Among 10 films that contain tantalum, one with a density of states near the Fermi level of 0.57 states/eV per atom, within 0.03 states/eV per atom, was sought. Candidates were calculated one after another with PBE, using VASP.

Below, each candidate is listed with its mean nearest-neighbour distance, taken from earlier calculations.

```
candidate	crystal structure	film	mean nearest-neighbour distance (Å)
TiTaSi2(100)	Immm	5.4 Å	2.580
TaNb2Mo2(100)	–	13 Å, Ta at the surface	2.704
Ti4Ta2Ni3(111)	–	10 Å, Ta at the surface	2.506
TaWMo(100)	Fmm2	8.0 Å	2.629
TaSi2(001)	Fddd	13.0 Å	2.569
TaNbVC3(010)	Imm2	6.6 Å	2.111
Ta2Co(101)	I4/mcm	9.7 Å	2.516
Ta3Nb2N5(10-10)	–	8 Å, Nb at the surface	2.092
TaNb2N3(11-20)	–	9 Å, Ta at the surface	2.155
TaNb2C3(001)	I4/mmm	6.7 Å	2.169
```

For films that contain tantalum, earlier results indicated that the density of states near the Fermi level was mostly higher where the mean nearest-neighbour distance was larger. This rule guided the search.

1. The calculation for Ta3Nb2N5(10-10), the starting candidate, gave 0.42 states/eV per atom.
2. Too low. The search moved to a larger mean nearest-neighbour distance and chose TaNb2N3(11-20), at 2.155 Å, which gave 0.57 states/eV per atom.

The search ended here, since this was the crystal that had been sought.